Target: an electron affinity of 3.33 eV, within 0.06 eV, among 13 sheets that contain selenium. Candidates are computed in turn with HSE06@PBE in GPAW. Structures come from an earlier relaxation with rev-vdW-DF2.

The table lists the band gap of each candidate, as known from earlier calculations.

```
candidate,form,band gap (eV)
PtSnP2Se6,single layer,1.583
Ge2Sb2Se5,single layer,0.876
PbSeO3,2 layers,4.406
PbSe,4 layers,1.355
GeSnSe2,4 layers,1.014
SnAsSe3,2 layers,0.795
Ge4Se3S,single layer,1.670
WMoSe4,2 layers,1.778
PtSnSe2S2,single layer,1.445
WTeSe,single layer,1.938
Sn2TeSe,single layer,0.995
Sb4Te5Se,2 layers,0.544
WSe2,"parallel, Se over a hollow",1.887
```

Since a larger band gap has mostly meant a smaller electron affinity for sheets that contain selenium in earlier results, the next candidate is picked by its band gap.

1. First up is PbSeO3, at 2.34 eV.
2. Since the result falls short of the target, the next candidate is chosen with a smaller band gap. This is WTeSe, with a band gap of 1.938 eV, and its calculation yields 3.03 eV.
3. A straight line through the last two results puts the target at a band gap of about 0.865 eV. Of those left, Ge2Sb2Se5 comes nearest (0.876 eV) and gives 4.54 eV.
4. The linear estimate from the last two results is a band gap of about 1.727 eV. The closest remaining candidate is WMoSe4, at 1.778 eV: 3.50 eV.
5. Linear estimate: a band gap of about 1.925 eV. Nearest remaining candidate WSe2 (1.887 eV), result 3.29 eV.

This crystal fits the target, so the search stops here.